Problem: which of 11 crystals of space group P6/mmm has a c-axis product of resistivity and mean free path of 28.99 ×10⁻¹⁶ Ω m², within 0.90 ×10⁻¹⁶ Ω m²? I calculate the c-axis product of resistivity and mean free path with r2SCAN in the unnamed code, one candidate at a time. From earlier calculations, the candidates have the following volumes per atom.

| candidate | volume per atom (Å³) |
|---|---|
| In2Ni3Sb | 17.0 |
| InNi3Sn2 | 17.0 |
| ZrC2 | 9.8 |
| SrPd5 | 18.6 |
| TaCu2 | 13.5 |
| NbAl2 | 16.2 |
| LaPd2 | 22.6 |
| AlB2 | 8.4 |
| In2Ni3Au | 16.6 |
| SrGa2Au3 | 20.6 |
| BaAu2 | 28.4 |

In earlier results for crystals of space group P6/mmm, the c-axis product of resistivity and mean free path is mostly larger when the volume per atom is larger. This tells me which candidate to try.

The first candidate is SrPd5. Its c-axis product of resistivity and mean free path is 7.16 ×10⁻¹⁶ Ω m². Since that falls short, I pick BaAu2, with the larger volume per atom of 28.4 Å³. Its result is 38.22 ×10⁻¹⁶ Ω m². The result is above the target. Next I try LaPd2, whose volume per atom is smaller (22.6 Å³), and obtain 29.41 ×10⁻¹⁶ Ω m². This crystal meets the requirement, and the search ends.